## Determination of the biaxial strain in the (0001) plane at which SiS2 (CdI2 type) attains a specified minimum optical phonon frequency

At which biaxial strain in the (0001) plane does the minimum optical phonon frequency of SiS2 (CdI2 type) come to 224 cm⁻¹, to within 1 cm⁻¹? This is answered here by MACE-MPA-0+D3(BJ) calculations using MACE 0.3.16. Calculations are available only at the settings -1.5, 0, +1.5 and +3 %.

The search is begun at 0 %, where 230 cm⁻¹ is found. As the result is too high and a single run does not indicate the direction, a second calculation is performed at +3 %, yielding 218 cm⁻¹. The last two runs, joined by a straight line, put the target at roughly +1.5 %. The run is made at +1.5 %, the nearest available setting, and gives 224 cm⁻¹. The result agrees with the target, 224 cm⁻¹, to within the tolerance. The search is therefore stopped.